Our question: among 11 crystals that contain neodymium, which one has a net spin moment per atom of 0.5 μB, to within 0.1 μB? Each candidate is calculated separately with PBE in the unnamed code.

The following table collects the mean nearest-neighbour distance of each candidate from earlier calculations.

| candidate | structure | mean nearest-neighbour distance (Å) |
|---|---|---|
| Nd2FeO4 | I4/mmm | 2.12 |
| Nd2MnO4 | I4/mmm | 2.16 |
| SrNd4PbO8 | Amm2 | 2.36 |
| Nd3Tl | Cu3Au type | 3.53 |
| NdSe | rock salt | 3.02 |
| Nd2Hf2O7 | Fd-3m | 2.15 |
| NaNdO2 | I4_1/amd | 2.38 |
| CsNdO2 | I4_1/amd | 2.35 |
| NdTe | rock salt | 3.22 |
| NdS | rock salt | 2.89 |
| NdB6 | Pm-3m | 1.85 |

For crystals that contain neodymium, earlier results suggest that a larger mean nearest-neighbour distance usually goes with a larger net spin moment per atom. This helps us decide which candidate to try.

To begin, we take NdSe, which gives 1.8 μB. To bring the value down toward the target, we try Nd2FeO4, with a smaller mean nearest-neighbour distance of 2.12 Å. The result is 1.4 μB. We are above the target, so we go to NdB6, whose mean nearest-neighbour distance of 1.85 Å is smaller. This gives 0.5 μB. This is within the tolerance of the target, so this crystal is the one we were looking for.